This entry records the search for the pressure at which the volume per atom of BaTiCuO4 (I4mm) reaches 12.180 Å³, within 0.030 Å³. Each run is a PBEsol calculation performed in VASP 6.6.1. Calculations are available only at the following settings: 0, 2, 4, 6 and 8 GPa.

The search begins at 0 GPa, where the result is 12.483 Å³.

So far the result is too high. It is known that pressure lowers the volume per atom. The search therefore moves to 4 GPa, which yields 12.167 Å³. The result is within the tolerance, so no further run is needed. In total, two runs were made.